The task is to find, among 12 crystals that contain iodine, one with a bulk modulus within 1 GPa of 25 GPa. Each candidate requires a separate PBE calculation in SIESTA. The formation energy of each candidate is known from earlier calculations and is listed below.

\begin{tabular}{lrr}
\hline
candidate & structure & formation energy (eV/atom) \\
\hline
Li4I3Br & Pm-3m & -1.583 \\
Cs4I3Br & Im-3m & -2.004 \\
Li4IBr3 & Pm-3m & -1.734 \\
KTlI2 & P-3m1 & -1.389 \\
Li3AuI4 & I4/mmm & -1.002 \\
Cs4IBr3 & Im-3m & -2.093 \\
Cs3Rb2I3Br2 & I4/mmm & -2.017 \\
LiAg3I4 & C2/m & -0.618 \\
KNa3I4 & Pm-3m & -1.634 \\
K5ICl4 & P4/mmm & -1.941 \\
Ba2AgIO6 & Fm-3m & -1.388 \\
Cs5ICl4 & P4/mmm & -2.074 \\
\hline
\end{tabular}

Among crystals that contain iodine, a higher formation energy has in earlier results mostly gone with a higher bulk modulus. The choice of candidates follows this rule. Run 1: K5ICl4, 15 GPa. Since the value lies below the target, Li4IBr3 is chosen for its higher formation energy of -1.734 eV/atom. It yields 26 GPa. This crystal is the one sought, and the search ends after two runs.